Selection of a crystal with a target effective electron mass from crystals that contain selenium

Among 14 crystals that contain selenium, the one with an effective electron mass of 0.10 mₑ, within 0.02 mₑ, was sought. The effective electron mass was calculated for one candidate at a time with rev-vdW-DF2 in VASP. The following table gives the band gap of the candidates, taken from earlier calculations.

\begin{tabular}{lr}
\hline
candidate & band gap (eV) \\
\hline
WMo3Te4Se4 (Pm) & 0.626 \\
Ga2InSe3 (Cm) & 0.354 \\
P8TeSe11 (P1) & 1.266 \\
Ge4TeSe2S (Cm) & 0.602 \\
Ge7SnTeSe5S2 (Pm) & 0.633 \\
Ge8Se7S (Cm) & 0.723 \\
In2SeS (P-6m2) & 0.387 \\
As2Se3 (C2/m) & 0.506 \\
Zn5Sn3TeSe7 (Pm) & 1.238 \\
PtSnSe2S2 (P2\_1/m) & 0.302 \\
MgPbSe2 (R3m) & 1.401 \\
Sb4Se3S3 (Pmc2\_1) & 0.854 \\
Mo2Te3Se (Pmm2) & 0.647 \\
Ge2SeS (Cc) & 0.890 \\
\hline
\end{tabular}

The selection was guided by earlier results for crystals that contain selenium, in which a larger band gap is mostly accompanied by a larger effective electron mass. The search was begun with Ge8Se7S, for which 0.24 mₑ was obtained. As the value exceeded the target, As2Se3, whose band gap is smaller at 0.506 eV, was calculated next and gave 0.11 mₑ. This crystal is thus the one that was looked for, and no further candidates were calculated.